Which of the point defects in crystals that contain sulfur has the required change in volume per atom

Our task is to find, among 9 point defects in crystals that contain sulfur, a crystal whose change in volume per atom equals −1.180 % within 0.100 %. Calculations with PBE+D3(BJ) in GPAW are carried out for one candidate at a time.

The table below lists the distance to the site's neighbours of the candidates, as obtained in earlier calculations.

```
candidate   crystal structure                                                                defect  mean distance to neighbours (Å)
TaNbS4               P6_3/mmc                                                              12.5% As                           2.6770
TaTeS                   P-6m2                                                                 25% N                           2.0910
Ga2In2SeS3               P3m1                                            Cl-doped, cell of 32 atoms                           2.6819
NbMoSe3S                 P3m1                                                              16.7% Ta                           2.5194
NbWSe2S2                 P3m1                                             V-doped, cell of 24 atoms                           2.4405
Hf2SeS3                  P3m1  Sc-doped, −1.5% biaxial strain in the (0001) plane, cell of 24 atoms                           2.5450
V2Mo2Se3S5               P3m1                                                              16.7% As                           2.5999
In4Se3S                  P3m1                                                              16.7% Bi                           2.9947
Sn3Se4S2                   Cm                                            Sb-doped, cell of 27 atoms                           2.9257
```

Earlier results for point defects in crystals that contain sulfur show that those with a larger distance to the site's neighbours mostly have a larger change in volume per atom as well. This guides the choice of the next candidate.

The search starts at Sc-doped Hf2SeS3, whose calculated change in volume per atom is −1.360 %. As the result is too low, we proceed to V2Mo2Se3S5 with 16.7% As, whose distance to the site's neighbours of 2.5999 Å is larger. The calculation gives −1.158 %. The value is within the tolerance of the target, and this crystal is the one sought.